Setting the transverse strain of Ta2O5 (C2/m) by strain along [100] under uniaxial stress

For Ta2O5 (C2/m), the strain along [100] under uniaxial stress is varied until the transverse strain equals 0.024 % within 0.002 %. Each run is an r2SCAN calculation in VASP. Only the settings -2.4, -1.2, +1.2 and +2.4 % can be run.

The search starts at -1.2 %, which gives -0.064 %. The result is below the target. A second run at +2.4 % is needed to see which way to go, and it gives 0.030 %.

The target lies between the results at -1.2 % and +2.4 %, so the next run is at +1.2 %, between the two. It gives 0.025 %. This is within tolerance of the target, and the search ends. Interpolation between the runs puts exactly 0.024 % at about +1.17 %.